## Search among crystals that contain cerium for a crystal with a given bulk modulus

Calculations with PBEsol in the unnamed plane-wave code were run on one candidate at a time to find which of 11 crystals that contain cerium had a bulk modulus of 49 GPa, within 5 GPa.

Values of formation energy for each candidate, taken from earlier calculations, were as follows.

```
candidate  structure  formation energy (eV/atom)
LaCe2O3        P-3m1                      -2.940
Ce3TiO8         C2/m                      -3.259
Ce3ZrO8       P4/mmm                      -3.466
Ce2GdO3        P-3m1                      -2.951
CeNiAs      P6_3/mmc                      -1.007
CeYCo6B4      P6/mmm                      -0.546
Ce2ZrSe6       P-3m1                      -1.411
Ce3HfO8         C2/m                      -3.470
LaCe7          Fm-3m                       0.043
Ce2ZrS6        P-3m1                      -1.678
Ce3SnO8         C2/m                      -2.946
```

In earlier results for crystals that contain cerium, a lower bulk modulus was mostly found where the formation energy was higher. This trend guided the search.

1. For the first candidate, Ce2GdO3, the calculated bulk modulus was 161 GPa.
2. Since the last result exceeded the target, CeYCo6B4 was tried next, as its formation energy of -0.546 eV/atom was higher. It gave 228 GPa.
3. The result for CeYCo6B4 did not follow the rule of thumb and moved away from the target. Formation energy was evidently not all that mattered, and further candidates were calculated. Being too high, the value called for a crystal with a higher formation energy. LaCe7, at 0.043 eV/atom, was chosen and gave 46 GPa.

The tolerance was met with this crystal, and the search ended.